Matching a wanted substitution energy within point defects in crystals that contain scandium

The target is a substitution energy of 1.282 eV, within 0.300 eV, and the candidates are 12 point defects in crystals that contain scandium. Calculations with PBEsol in VASP 6.6.1 are run for one candidate after another. Before the search begins, the change in volume per atom of each candidate is taken from earlier calculations and listed in the table that follows.

```
candidate  crystal structure                      defect  change in volume (%)
ScAlN2                 P-3m1  Cd-doped, cell of 48 atoms                 2.119
ScRuBi2O6                 R3  Sn-doped, cell of 30 atoms                 0.147
ScAlIn2O6              P-6m2  Cl-doped, cell of 30 atoms                 4.941
YScAlInN4                 Cm   O-doped, cell of 32 atoms                −0.115
Sc2Al               P6_3/mmc  Si-doped, cell of 36 atoms                −0.932
ScZnGaO4                 R3m   P-doped, cell of 28 atoms                 4.500
YScAl2N4                P2/m  Sn-doped, cell of 32 atoms                 0.164
Sc                       hcp  Ti-doped, cell of 36 atoms                −0.953
LuScTa2O8                 P2  Zr-doped, cell of 24 atoms                 1.461
ScInN2                P4/mmm  Co-doped, cell of 32 atoms                −2.677
ScBiO3                   R3c  Zr-doped, cell of 30 atoms                 0.894
ScAlGaN3                I4mm  Cd-doped, cell of 30 atoms                 2.505
```

Among point defects in crystals that contain scandium, a larger change in volume per atom has mostly gone with a higher substitution energy in earlier results. This trend guides the choice of candidates.

For the first candidate, Sn-doped ScRuBi2O6, the calculation gives −0.254 eV. The last result falls short of the target, so Zr-doped LuScTa2O8 is calculated next, with a larger change in volume per atom of 1.461 %. It gives 1.309 eV. This value matches 1.282 eV within the tolerance, so this crystal is the one that was looked for.